This section seeks, among 11 crystals that contain indium, a crystal whose minimum direct gap equals 6.344 eV to within 0.200 eV, with each candidate calculated in turn using r2SCAN as implemented in VASP. Before these calculations were carried out, the crystal structures had been relaxed with a different method, PBEsol.

The search can draw on the mean atomic mass, known for every candidate and set out in the table below.

| candidate | structure | mean atomic mass (u) |
|---|---|---|
| Rb2KInF6 | Fm-3m | 43.9 |
| Al2InP3 | Imm2 | 43.6 |
| AlIn2P3 | I-4m2 | 58.3 |
| K2NaInF6 | Fm-3m | 33.0 |
| In4N3Cl3 | Cm | 60.8 |
| ScAlIn2N4 | P3m1 | 44.7 |
| InAlN2 | Pna2_1 | 42.5 |
| Sc2In3B3N8 | Pm | 36.2 |
| InSbSe3 | Cc | 94.7 |
| Sc2InN3 | P-3m1 | 41.1 |
| YInN2 | R-3m | 57.9 |

Earlier results for crystals that contain indium show that those with a higher mean atomic mass mostly have a smaller minimum direct gap, and this trend guides the choice of candidates.

The search opens with Sc2In3B3N8, for which the minimum direct gap comes to 1.231 eV. Since this is too low, a crystal with a lower mean atomic mass is taken next: K2NaInF6, with a mean atomic mass of 33.0 u, which gives 6.391 eV. This is accordingly the crystal that the search set out to find.